Screening crystals that contain tantalum for a target Young's modulus

Among 10 crystals that contain tantalum, we seek one with a Young's modulus of 375.61 GPa ± 7.00 GPa, computing candidates in turn with PBEsol using GPAW. Previously calculated volumes per atom of the candidates are given below.

```
candidate  structure  volume per atom (Å³)
Ta2RuW        P4/mmm                16.030
TaCoRhRu        Pmmm                13.489
TaAl2Cu       P4/mmm                14.617
TaWSi2Ge2       P4mm                14.651
TaNbW2         F-43m                16.453
TaW2B6          R-3m                 8.836
TaAs2         I4/mmm                16.344
TaMo7         P4/mmm                15.574
Ta2NbGe6        C222                15.843
TaMoC2          Imm2                10.727
```

For crystals that contain tantalum, earlier results link a larger volume per atom mostly to a lower Young's modulus. This guides the selection.

We start with TaNbW2, whose Young's modulus comes out as 218.66 GPa.

To raise the result, the next candidate has a smaller volume per atom: TaCoRhRu at 13.489 Å³, yielding 381.54 GPa.

The search stops here: this is the crystal sought.